Using VASP with r2SCAN, we change the biaxial strain in the (0001) plane for GaInO3 (R-3) until its mean nearest-neighbour distance lies within 0.001 Å of 1.998 Å. You can run the calculation at -0.5, 0, +0.5 and +1 %, but at no other setting.

The run at -0.5 % comes first and returns 1.984 Å. The current result is too low. Because stretching a crystal usually moves its atoms apart, the step goes to +0.5 %. It gives 1.993 Å. A straight line through the last two results points to roughly +1.06 %. We take +1 %, the nearest setting available, and get 1.998 Å. The result is close enough to 1.998 Å, and the search ends here.